A target band gap among crystals that contain arsenic

Which of 9 crystals that contain arsenic has a band gap of 1.640 eV, within 0.030 eV? The band gap is calculated with G0W0@PBE in VASP 6.6.1 for one candidate at a time. Structural relaxation preceded these calculations and was done with PBEsol. For every candidate the mean atomic mass is already known, as listed below.

```
candidate	structure	mean atomic mass (u)
ZrCoAs	half-Heusler	75
Al4Sb2AsP	Pmm2	57
YAlAsP	R3m	55
AlGaInAs3	Cm	73
Ca2AsCl	P3m1	48
Ga3As2P	P3m1	65
Al2GaAs2P	I-4m2	51
Ga2InAsP2	Imm2	65
Al5InAs4P2	Pmm2	51
```

Since earlier results for crystals that contain arsenic show a higher mean atomic mass mostly going with a smaller band gap, the candidates are chosen accordingly. To begin with, YAlAsP is calculated and yields 1.999 eV. Since the result is too high, the next candidate has a higher mean atomic mass. This is Ga3As2P, at 65 u, and it gives 1.639 eV. The crystal thus meets the target within the tolerance, and the search ended.